# Biaxial strain in the (001) plane as a handle on the mean nearest-neighbour distance of ZnS (zinc blende)

I looked for the biaxial strain in the (001) plane that brings the mean nearest-neighbour distance of ZnS (zinc blende) to 2.3411 Å, within 0.0010 Å, using r2SCAN in VASP. Runs are limited to -1.2, 0, +1.2 and +2.4 %, and no other settings are available.

First run: 0 %, giving 2.3338 Å. As the value is too low and stretching a crystal usually moves its atoms apart, the search shifts to +2.4 %. That run gave 2.3492 Å. The linear estimate from the last two runs is about +1.1 %. I used the nearest available setting, +1.2 %, and got 2.3412 Å. This one is inside the tolerance, which ends the search.